**Crystals that contain manganese: picking a crystal by its mean nearest-neighbour distance**

Among 12 crystals that contain manganese, you look for a mean nearest-neighbour distance of 2.5267 Å, with a tolerance of 0.0200 Å. The calculations run one by one in VASP with PBEsol. The table gives the mean atomic mass, already known, for every candidate.

```
candidate            mean atomic mass (u)
GdMn2AlAs (I4mm)                     73.8
MnPt (R-3m)                         125.0
Mn3Ni2AgP3 (Amm2)                    53.7
Mn2CrSi (Heusler)                    47.5
VMnAsP (P3m1)                        52.9
MnCr2O4 (I4_1md)                     31.8
Mn3Ga (P6_3/mmc)                     58.6
Mn2Ni4AuPd (Pmmm)                    81.0
Ti2V2Mn2FeCo (P4mm)                  52.8
TaMnSe2O2 (Cmmm)                     71.0
Mn2FeSn (Ama2)                       71.1
CaMnZn (P4/nmm)                      53.5
```

Past results for crystals that contain manganese guide the search. In these crystals a higher mean atomic mass mostly means a larger mean nearest-neighbour distance.

You start with Mn2Ni4AuPd, which gives 2.5705 Å. The value is too high. Next is Mn2FeSn, whose mean atomic mass of 71.1 u is lower, and the result is 2.4821 Å. A linear estimate from the last two results points to a mean atomic mass near 76.1 u. The closest remaining candidate is GdMn2AlAs (73.8 u), which yields 2.5301 Å. The value is close enough to 2.5267 Å, so this crystal is the answer.